# Control of the volume per atom of Ti2TaSiC2 (P-6m2) by strain along [11-20] under uniaxial stress

Using SevenNet with SevenNet-0, we search for the strain along [11-20] under uniaxial stress that brings the volume per atom of Ti2TaSiC2 (P-6m2) to 12.374 Å³ within 0.005 Å³. The accessible settings are restricted to -0.8, 0, +0.8 and +1.6 %.

A first calculation at +1.6 % yields 12.478 Å³. The result so far is too high. Given that stretching a crystal usually gives it more volume, 0 % is run next and yields 12.407 Å³. A straight line through the last two runs reaches the target at about -0.74 %. The nearest available setting, -0.8 %, gives 12.372 Å³. This is within tolerance of the target, and no further runs are needed.

Runs are summarized below in the sequence in which they were carried out.

| strain (%) | volume per atom (Å³) |
|---|---|
| 1.6 | 12.478 |
| 0 | 12.407 |
| -0.8 | 12.372 |